Our goal: tune the pressure until the density of W3MoSe8 (Pmm2) comes to 9.12 g/cm³, to within 0.04 g/cm³. Each run is a SevenNet-l3i5+D3(BJ) calculation done in SevenNet 0.13.0. The list of possible settings is short: 0, 1.5, 3 and 6 GPa. Nothing outside that list can be run.

First we try 0 GPa. The result is 8.85 g/cm³. The value so far is too low. We know that pressure raises the density, so the next setting should be on the side this points to. That is 3 GPa, and it gives 9.35 g/cm³. A straight line through the last two runs reaches the target at about 1.6 GPa. The nearest setting we can use is 1.5 GPa, and it gives 9.13 g/cm³. That is within the tolerance, and the search stops after three runs.